The search seeks, among 12 crystals of space group I4/mmm, one with an effective electron mass of 0.308 mₑ to within 0.020 mₑ, calculating each candidate in turn with PBE in the unnamed plane-wave code. Earlier calculations give the following band gaps for the candidates.

| candidate | band gap (eV) |
|---|---|
| Ba4ZrHf2PbO12 | 2.299 |
| BaSrCa2Ti4O12 | 1.846 |
| Ba2CaCl6 | 4.680 |
| Zr3HfO8 | 3.346 |
| Cs2HgPdI6 | 0.947 |
| Na4MgTe2Br2 | 0.518 |
| ZnPb2Cl6 | 2.053 |
| SrLi2Nb2O7 | 1.606 |
| Sr3Hf2O7 | 3.683 |
| LiAuO | 0.991 |
| Na4MgTe2Cl2 | 0.727 |
| SrO2 | 2.985 |

For crystals of space group I4/mmm, earlier results indicate that the effective electron mass mostly rises with the band gap: a larger band gap usually means a larger effective electron mass. This informs the selection.

For LiAuO, the first candidate, the effective electron mass comes out as 0.548 mₑ. Too high, so the search turns to a smaller band gap, choosing Na4MgTe2Br2 (0.518 eV), which gives 0.315 mₑ. This crystal is therefore the one sought, and the search ends.